# Finding the biaxial strain in its plane at which TiClO (single layer) attains a target mean nearest-neighbour distance

At what biaxial strain in its plane does the mean nearest-neighbour distance of TiClO (single layer) come to 2.149 Å, within 0.004 Å? Calculations with PBEsol in GPAW provide the answer. Only a fixed set of settings could be run, namely -2.4, -1.2, 0, +1.2 and +2.4 %.

At 0 %, the first calculation yielded 2.131 Å. It is known that stretching a crystal usually moves its atoms apart. Because the current value was too low, this pointed to +2.4 % as the next setting, and the run there gave 2.167 Å. According to a linear estimate, the target lies at about +1.2 %. The run at +1.2 %, as close to this as the settings allow, gave 2.150 Å. This falls within the tolerance, and the search was complete.